Screening of crystals that contain nickel for a given elastic constant C33

This section searches 10 crystals that contain nickel for an elastic constant C33 of 198.22 GPa ± 8.00 GPa. Calculations use MACE-MPA-0 in MACE, one candidate at a time. For each candidate, the volume per atom from earlier calculations is listed below.

```
candidate    structure  volume per atom (Å³)
FeNi2PO6            R3                 9.409
VCoNiSi6          I4mm                13.869
Fe2NiRu         P4/mmm                12.297
In3NiAg2Au9       P3m1                20.601
HfCoNiSi2        I-4m2                13.560
Fe5Ni            P-3m1                11.764
FeCo4Ni3         P-4m2                11.084
Co3Ni4Pd8Pt        R3m                13.704
SmNiPtSi2         I4mm                16.743
ZnNiBi2          P-3m1                22.450
```

In earlier results for crystals that contain nickel, volume per atom and elastic constant C33 mostly move in opposite directions: a larger volume per atom means a lower elastic constant C33. This informs which candidate is tried.

1. The search starts with Fe5Ni, which gives 231.34 GPa.
2. Too high. Next candidate with a larger volume per atom: HfCoNiSi2 (13.560 Å³), result 273.10 GPa.
3. With HfCoNiSi2, the search moved away from the target, showing that volume per atom is not all that counts. Since the value is above the target, In3NiAg2Au9 is chosen for its larger volume per atom (20.601 Å³). Result: 105.84 GPa.
4. Fitting a straight line to the last two points gives a volume per atom of about 16.712 Å³. SmNiPtSi2, at 16.743 Å³, is the nearest match left. It yields 151.52 GPa.
5. Too low. Next candidate with a smaller volume per atom: VCoNiSi6 (13.869 Å³), result 199.36 GPa.

The result matches 198.22 GPa, so this crystal is the one sought. The search ends after five runs.